The question for FeCoNiPd (P2/m) is at which biaxial strain in the (001) plane its volume per atom reaches 12.41 Å³, within 0.01 Å³. We answer it with EAM calculations in LAMMPS. Keep in mind that the calculations can only be done at -0.5, 0, +0.5 and +1 %.

First up is −0.5 %, giving 12.17 Å³.
So far the result is too low. We know that stretching a crystal usually gives it more volume, so that points to 0 % as the next setting. It gives 12.25 Å³.
A straight line through the last two runs reaches the target at about +1.00 %. The nearest available setting is +1 %, which gives 12.41 Å³.
That result is within the tolerance, which wraps up the search after three runs.